The density of ScFeBi2O6 (R3) as a function of biaxial strain in the (0001) plane: locating the target

We want the biaxial strain in the (0001) plane at which the density of ScFeBi2O6 (R3) comes to 7.79 g/cm³, give or take 0.02 g/cm³, and we are finding it with PBEsol+U in SIESTA 5.4.2. The available settings are -2, -1, 0, +1 and +2 %, and nothing in between can be run.

Starting from 0 %, we get 7.87 g/cm³.

Our current value is too high, and stretching a crystal usually lowers its density. That tells us which side to search, so the next setting was +1 %, giving 7.79 g/cm³.

This is close enough to the target of 7.79 g/cm³, and we stop after two runs.